The aim was to find, among 13 crystals that contain tin, one whose density is 8.78 g/cm³ to within 0.20 g/cm³. I used PET-MAD-S 1.6 in UPET and calculated one candidate at a time. The mean atomic mass of each candidate is already known and is listed below.

```
candidate   structure  mean atomic mass (u)
Al2CdSnSb4         Cm                    97
Sn2SeS           R-3m                    87
InAuSn3            Cc                   134
Au5Sn             R32                   184
Li4InCuSn2       R-3m                    55
Si12GeSn          R3m                    38
Sn2Pb              P2                   148
Sn2Pb2SeS3     P4/mmm                   103
PtSnTe2S2          Cm                   106
SiGeSn3           R3m                    91
InAg2Sn        P4/mmm                   112
Pt4Si3Sn3       P-6m2                   122
Ge2Sn            P3m1                    88
```

For crystals that contain tin, earlier results indicate that a higher mean atomic mass mostly goes with a higher density, and I chose the candidates with this in mind.

I started with Al2CdSnSb4, which gives 5.01 g/cm³. That is too low, so I turned next to a crystal with a higher mean atomic mass: InAuSn3, whose mean atomic mass is 134 u. It gives 8.81 g/cm³. This is the crystal sought, with a value that matches 8.78 g/cm³ within the tolerance.